Finding a crystal with the wanted formation energy among crystals that contain lanthanum

The aim is to find, among 10 crystals that contain lanthanum, one whose formation energy is −2.348 eV/atom to within 0.100 eV/atom. Each candidate is calculated in turn with r2SCAN, using VASP. Earlier calculations give the volume per atom of each candidate, listed below.

```
candidate,structure,volume per atom (Å³)
La5Sn3,P6_3/mcm,34.709
La2YAl3O9,P-3m1,10.555
LaSc3Bi2O9,Cm,13.758
La2BeSb2Se,P-6m2,36.339
LaLu2ScS6,Pmn2_1,22.883
LaTaTe4,Cmc2_1,33.232
La3Ir2,R-3,26.776
LaY2TaO7,Cmcm,13.694
NaLaTi2O6,Imm2,11.531
LaNbO4,P-4m2,12.582
```

Past results for crystals that contain lanthanum point the way: a larger volume per atom has mostly come with a higher formation energy, and the choice follows from that. The first candidate is LaY2TaO7, and its formation energy comes out as −3.766 eV/atom. Below the target. La3Ir2 has a larger volume per atom, 26.776 Å³, and gives −0.768 eV/atom. A straight line through the last two results puts the target at a volume per atom of about 19.882 Å³. Of the candidates left, LaLu2ScS6 comes nearest (22.883 Å³), and it gives −2.294 eV/atom. So this is the one, and no further candidates need checking.